# Biaxial strain in the (010) plane needed for a given density in VSbBr8 (P2)

At what biaxial strain in the (010) plane does the density of VSbBr8 (P2) come to 4.57 g/cm³, within a tolerance of 0.01 g/cm³? Calculations with PBE+D3(BJ) in GPAW are used to find out. For this question the available runs cover -4.5, -3, -1.5 and 0 % only.

Starting at -1.5 %, the calculation gives 4.49 g/cm³.

The value so far is too low, and since stretching a crystal usually lowers its density, the next setting to try is -3 %, which gives 4.57 g/cm³.

This meets the target of 4.57 g/cm³ within the tolerance, and the search is complete.